Target for this search: a mean nearest-neighbour distance of 2.2561 Å, within 0.0400 Å, among 15 crystals of space group P-6m2. Candidates are calculated in turn with PET-MAD-S 1.6 in UPET.

Below, each candidate is listed with its known mean atomic mass.

```
candidate    mean atomic mass (u)
Hf2Pb2P3Cl3                  97.1
ZrBeB                        37.0
WMoN2                        77.0
Al2CuSiN4                    25.2
AlAg                         67.4
ZrHfC2                       73.4
Sc2AgSiN4                    35.2
TaNb6P7                      68.2
NbVPC                        46.7
SrPtSb                      134.8
W2SiGe                      117.1
TaV2N3                       54.1
Al6CuIr                      52.2
Ti6GaPb                      70.5
Cu3BiAs2P                    82.9
```

Earlier results for crystals of space group P-6m2 show that those with a higher mean atomic mass mostly have a larger mean nearest-neighbour distance. This guides the choice among the candidates. The first candidate is SrPtSb, with a mean nearest-neighbour distance of 2.9013 Å. Since the result is too high, ZrHfC2 is chosen next for its lower mean atomic mass of 73.4 u, and it gives 2.3325 Å. Next, AlAg is chosen, since its mean atomic mass of 67.4 u lies nearest to the 65.2 u given by a straight line through the last two results. It gives 2.7948 Å. The result for AlAg moved away from the target, against the rule of thumb, so mean atomic mass is not all that counts. The search goes on. Since the result is above the target, Al2CuSiN4 is chosen next for its lower mean atomic mass of 25.2 u. Its result is 1.8568 Å. From the last two results, a straight line points to a mean atomic mass of about 43.2 u. Closest to that is NbVPC, with 46.7 u, which gives 2.2326 Å. Here the result is within the tolerance around the target 2.2561 Å, so this is the crystal sought.